The 10 candidates are crystals of space group Pm, and the aim is a minimum optical phonon frequency of 31.12 cm⁻¹ within 3.00 cm⁻¹. Calculations use PET-OMat-S in UPET, one candidate per run.

Known bulk modulus of the candidates, from previous calculations:

```
candidate,bulk modulus (GPa)
Ni4CuAgSb2,120.8
Al2GaInSb4,43.5
BaCa7Zn4S12,48.6
Ge12SnC3,72.0
Pd4Ir2SiGe2,160.5
Mg5ZnSe5S,47.1
Co8Si7Ge,176.1
NiPt2RuGe4,145.1
Nb3CoNi4Si4,195.5
Al2Ga2PN3,134.1
```

The choice was guided by earlier results for crystals of space group Pm: where the bulk modulus is higher, the minimum optical phonon frequency is mostly higher as well.

1. First candidate: NiPt2RuGe4. Result: 67.97 cm⁻¹.
2. The value lies above the target. A lower bulk modulus is therefore sought, and Ge12SnC3, at 72.0 GPa, gives 30.63 cm⁻¹.

The crystal sought has been found.